Target for WMoTe4 (single layer): a lattice parameter b of 5.640 Å, within 0.030 Å. I change the share of Te replaced by S and calculate each setting with PBEsol in Quantum ESPRESSO. The settings open to me are 0, 25, 50, 75 and 100 %, and nothing else.

Starting at 50 %, I get 6.214 Å. Above target. One run is not enough to choose a direction, so next is 0 %, giving 6.261 Å. Wrong direction. Next is 75 %, on the other side, which gives 5.897 Å. Closer, but not there yet. Going further in the same direction, 100 % gives 5.655 Å. This is within tolerance, so the search ends after four runs.